This study seeks the biaxial strain in the (0001) plane that brings the maximum zone-centre phonon frequency without LO shift of Na2AgI3 (P-3m1) to 173.7 cm⁻¹, within 0.6 cm⁻¹, by means of PBEsol calculations with SIESTA. Runs could be performed exclusively at -0.8, 0, +0.8 and +1.6 %, and no intermediate settings were considered.

We begin at 0 %, which gives 181.3 cm⁻¹. The value lies above the target. To establish the direction of change, a second run at −0.8 % is made, giving 185.2 cm⁻¹.

A linear estimate based on the last two runs places the target near +1.56 %. The closest available setting is +1.6 %, which yields 173.5 cm⁻¹. At +1.6 %, the result of 173.5 cm⁻¹ satisfies the target of 173.7 cm⁻¹, concluding the search after three runs.